The pressure required for S (C2/m) to have a volume per atom of 20.23 Å³, within a tolerance of 0.30 Å³, is found through a series of r2SCAN+D3(BJ) calculations in VASP. Runs can be carried out at 0, 2, 4 and 8 GPa, and at no other setting.

A first calculation at 0 GPa yields 23.64 Å³.

Physical reasoning fixes the next step. The present value is too high, and pressure lowers the volume per atom, so the search continues with 4 GPa, giving 20.11 Å³. The target of 20.23 Å³ is thereby met within the tolerance, and the search ends after two runs.